### Which of the crystals that contain barium has the required effective electron mass?

Here we search 12 crystals that contain barium for an effective electron mass of 0.60 mₑ, allowing 0.03 mₑ either way. Every calculation is a PBEsol run in GPAW 26.7.0, made for one candidate before moving on. From earlier calculations, the band gap of each candidate is already known, as listed below.

| candidate | band gap (eV) |
|---|---|
| Ba2Ca2BiSbS (I4mm) | 0.428 |
| BaTiAl2O6 (R32) | 1.583 |
| Ba4As2O (I4/mmm) | 0.555 |
| BaBeSe2 (P3m1) | 0.818 |
| Ba4Cl3F5 (Pm) | 5.596 |
| Ba2SrTi3O9 (Pm) | 1.988 |
| Ba2ZnTeO6 (Fm-3m) | 0.815 |
| Ba3Ta4Pb3S16 (C2/m) | 1.742 |
| Ba2TaBiS6 (Fm-3m) | 0.936 |
| Ba2Hf7Se16 (R-3) | 1.050 |
| Ba4Y2ScSbSe10 (Cm) | 0.893 |
| CsBaI3 (cubic perovskite) | 3.503 |

Earlier results for crystals that contain barium show that those with a larger band gap mostly have a larger effective electron mass. We use this to guide the choice.

Starting with BaTiAl2O6, the calculation gives 1.02 mₑ. Since the value is too high, we choose Ba2Ca2BiSbS, with a smaller band gap of 0.428 eV, and obtain 0.15 mₑ. A straight line through the last two results puts the target at a band gap of about 1.025 eV. Of the candidates left, Ba2Hf7Se16 (1.050 eV) comes nearest, and it gives 0.96 mₑ. From a linear estimate, a band gap of about 0.774 eV should hit the target. Of the remaining crystals, Ba2ZnTeO6 is closest at 0.815 eV, and its result is 0.20 mₑ. The target has not been reached, and so the next choice is Ba4Y2ScSbSe10, with a larger band gap (0.893 eV). This gives 0.45 mₑ. That is too low, so we turn to a crystal with a larger band gap: Ba2TaBiS6, whose band gap is 0.936 eV. It gives 0.59 mₑ. This is the crystal we were looking for, so the search ends here.